The question is which of 9 crystals of three elements has a minimum direct gap of 2.3 eV, to within 0.1 eV. Candidates are calculated one after the other with G0W0@PBE in VASP 6.6.1. The crystal structures were relaxed beforehand with PBE+D3(BJ). The mean atomic mass of each candidate needs no new calculation. It is given in the table below.

| candidate | structure | mean atomic mass (u) |
|---|---|---|
| HfSeS | R3m | 96.5 |
| Ga2SeS | P2_1/m | 62.6 |
| TiSiS4 | P-4m2 | 34.0 |
| Bi2Te2O | P4/nmm | 137.8 |
| WMo3S8 | Pmm2 | 60.7 |
| Sn3Se4S2 | C2/m | 81.8 |
| W2SeS3 | P3m1 | 90.5 |
| MoTeSe | P-6m2 | 100.8 |
| Sn2Se3S | P3m1 | 84.4 |

Among crystals of three elements, a higher mean atomic mass mostly goes with a smaller value of the minimum direct gap, according to earlier results. The search uses this relation. The search starts with MoTeSe, which gives 1.0 eV. The value falls short of the target, so the search moves to a lower mean atomic mass. The next candidate, TiSiS4, has 34.0 u. It yields 2.6 eV. The target lies below this value. The next crystal should have a higher mean atomic mass, and Ga2SeS, at 62.6 u, is chosen. Its result is 2.3 eV. This crystal meets the target of 2.3 eV within the tolerance. Three runs were needed in total.